Of 8 crystals of space group P4/mmm that contain oxygen, one is sought whose band gap comes to 1.6 eV, within 0.1 eV. Each candidate is calculated in turn with LDA in Quantum ESPRESSO. The formation energy of each candidate is known from earlier calculations and is listed below.

```
candidate    formation energy (eV/atom)
SrCaHf2O6                        -3.663
Ba4CaSn5O15                      -2.519
Sr2ZrNbO6                        -3.417
SrCaZr2O6                        -3.551
SrCaTi2O6                        -3.533
BaZrSeO2                         -2.746
Sr2SnPbO6                        -2.233
W2MoO9                           -2.384
```

Among crystals of space group P4/mmm that contain oxygen, a higher formation energy has mostly gone with a smaller band gap in earlier results, and the search uses this as a guide. The search starts with SrCaZr2O6, which gives 3.3 eV. Since the value lies above the target, Ba4CaSn5O15 is chosen next for its higher formation energy of -2.519 eV/atom. It yields 1.1 eV. A straight line through the last two results puts the target at a formation energy of about -2.754 eV/atom. Of the crystals left, BaZrSeO2 comes nearest (-2.746 eV/atom) and gives 1.5 eV. The result lies within the tolerance, so this crystal is the one sought. The search took three runs.